The question is which of 12 crystals that contain oxygen has a minimum direct gap of 1.528 eV, within 0.100 eV. The minimum direct gap is calculated for one candidate at a time with PBEsol+D3(BJ) in VASP. These calculations start from structures that had already been relaxed with r2SCAN. The mean atomic mass, known beforehand for all candidates, is given in the table below.

```
candidate           mean atomic mass (u)
AlCuO2 (P6_3/mmc)                   30.6
BaCu2O2 (I4_1/amd)                  59.3
MgCdO2 (Pmmn)                       42.2
Al3GaO6 (R-3)                       24.7
BaCaSn2O6 (P4/mmm)                  51.1
MgZn4O5 (C2/m)                      36.6
MgAl2O4 (spinel)                    20.3
MgZnO2 (C2/m)                       30.4
Ca2SiO4 (I4/mmm)                    24.6
La2SO2 (P-3m1)                      68.4
SnSiO4 (Cmmm)                       35.1
MgGaInO4 (R3m)                      39.0
```

Earlier results for crystals that contain oxygen show that those with a higher mean atomic mass mostly have a smaller minimum direct gap, which helps guide the choice of the next candidate.

The first candidate is BaCu2O2, and its minimum direct gap comes out at 1.296 eV. The result is too low, so a crystal whose mean atomic mass is lower comes next. That is MgCdO2 (42.2 u), which gives 1.566 eV. This is the crystal we were looking for, so the search stops here.